Using GFN1-xTB in tblite, candidates from 13 crystals of space group Imm2 are calculated one after the other until one has a minimum optical phonon frequency within 10.00 cm⁻¹ of 79.65 cm⁻¹. Bulk moduli for each candidate, from earlier calculations:

```
candidate,bulk modulus (GPa)
B3P2N,208
Al5AsP4,69
Ga5As4N,61
AlGa4As5,54
In3AsP2,62
B3PN2,272
Al3Ga2As4P,64
Si7GeSn2,78
Al5AsP3N,72
Si8GeC,101
W3MoSe2S6,58
Si4Ge5Sn,75
Ga3In2As5,60
```

Within crystals of space group Imm2, earlier results mostly pair a higher bulk modulus with a higher minimum optical phonon frequency. The selection follows this.

A first calculation on B3P2N returns 265.94 cm⁻¹. With the value too high, Si7GeSn2 comes next for its lower bulk modulus of 78 GPa, and it gives 31.47 cm⁻¹. A linear estimate from the last two results places the target near a bulk modulus of 105 GPa. The closest remaining candidate is Si8GeC (101 GPa), which gives 81.79 cm⁻¹. This is the crystal we were looking for, so the search stops here.